The volume per atom of crystals of space group P-3m1: selection of a crystal with the wanted value

Which of 11 crystals of space group P-3m1 has a volume per atom of 15.03 Å³, within 0.80 Å³? Candidates are calculated one after another with PBE in VASP. For each candidate, the known mean atomic mass is given in the following table.

```
candidate,mean atomic mass (u)
Li3ZrN2,23.3
Mg2CdSe3,66.3
MnCo2N2,40.2
PdGe4,79.4
Ga2SnO3,51.0
LiRh2,70.9
BP2,24.3
NaAg2I3,103.2
Zn2GeN2,46.3
CsMoPb4,176.3
InCdS2,72.8
```

Among crystals of space group P-3m1, a higher mean atomic mass has mostly been found together with a larger volume per atom in earlier calculations, and the search is guided accordingly.

InCdS2 is calculated first, giving 22.08 Å³.

Since the value is too high, MnCo2N2 is calculated next for its lower mean atomic mass of 40.2 u. The result is 8.77 Å³.

The linear estimate based on the last two results is a mean atomic mass of 55.5 u. Ga2SnO3, with 51.0 u, is the closest candidate left, and 14.72 Å³ is obtained.

The search among the crystals ends here, since this one fulfils the condition.